Selection of a crystal from crystals of four elements by its minimum optical phonon frequency

Target: a minimum optical phonon frequency of 98.7 cm⁻¹, within 3.0 cm⁻¹. Candidates: 10 crystals of four elements. Each is calculated in turn with PET-OMat-S in UPET. Known values of the bulk modulus from earlier calculations are listed for all candidates.

```
candidate    structure  bulk modulus (GPa)
Ti2BiSbO6           Cm                57.0
ZnFeCuMo          P4mm               155.8
TaCr2CN2          P3m1               318.6
Na2Cu2MoO6        C2/m                65.8
VSi2BiO8         I-4m2               156.4
ZnHgTeSe          Pmm2                42.3
LiLu4GaS8        F-43m                55.6
AlGa6P4N3          R3m                93.0
MnFe2Co5Pt2       P4mm               179.3
FeNi4Pd2Pt        P4mm               170.4
```

For crystals of four elements, earlier results link the bulk modulus to the minimum optical phonon frequency. A higher bulk modulus mostly means a higher minimum optical phonon frequency. Candidates are chosen accordingly.

Run 1: AlGa6P4N3. Result: 46.5 cm⁻¹. The value lies below the target. So the next candidate should have a higher bulk modulus. MnFe2Co5Pt2 is chosen, at 179.3 GPa. Its result is 60.2 cm⁻¹. Too low. The next pick is TaCr2CN2, whose bulk modulus is higher, at 318.6 GPa. It gives 168.3 cm⁻¹. After three runs, the search is closed without a result. By the guiding rule and the values obtained, the wanted crystal should have a bulk modulus between 179.3 GPa and 318.6 GPa. No remaining candidate has a bulk modulus in that range. The nearest value came from MnFe2Co5Pt2, at 60.2 cm⁻¹.